Calculations with PET-OMAD-S, run in UPET 0.3.1, are used to locate the share of Ga replaced by Al at which the density of GaN (zinc blende) comes to 3.21 g/cm³, with a tolerance of 0.10 g/cm³. Calculations are available at 0, 25, 50, 75 and 100 % and at no other settings.

We begin at 50 %, where the calculation yields 4.74 g/cm³. Because one result cannot indicate the direction, and this one lies above the target, a second point at 100 % is calculated. It comes out at 3.24 g/cm³. With this result inside the tolerance, the search stops here, having taken two runs.